Screening crystals of space group I-42m by density of states near the Fermi level

Goal: a density of states near the Fermi level of 0.296 states/eV per atom, within 0.020 states/eV per atom, among 10 crystals of space group I-42m. The density of states near the Fermi level comes from LDA calculations in VASP 6.6.1, one candidate at a time.

Earlier calculations provide the volume per atom for all candidates, listed here.

```
candidate,volume per atom (Å³)
Cu3SbSe4,21.6
BaCaRu2O6,11.6
ZnCu2PbS4,19.6
Co2SiO4,11.6
Cu3AsSe4,20.5
CaRu2PbO6,11.4
SrCaRu2O6,11.3
Cu2SiO4,10.7
Fe2SiO4,11.3
Cu3SbTe4,26.5
```

Earlier results for crystals of space group I-42m show that those with a larger volume per atom mostly have a lower density of states near the Fermi level. This guides the choice of the next candidate. I start with SrCaRu2O6, which gives 0.843 states/eV per atom. That is too high, so the next candidate should have a larger volume per atom: Cu3SbSe4, with 21.6 Å³. It gives 0.306 states/eV per atom. With this, the crystal that meets the target of 0.296 states/eV per atom is found, and the search ends.